At which pressure does the density of BaTiV2O8 (I-4m2) reach 4.459 g/cm³, within 0.010 g/cm³? To answer this, we ran LDA calculations in VASP. The available runs cover 0, 1.5, 3 and 6 GPa, and nothing in between or beyond.

We start at 0 GPa, which gives 4.407 g/cm³. The value so far is too low. Since pressure raises the density, the next setting to try is 1.5 GPa, which gives 4.458 g/cm³. That result is within the tolerance, which ends the search.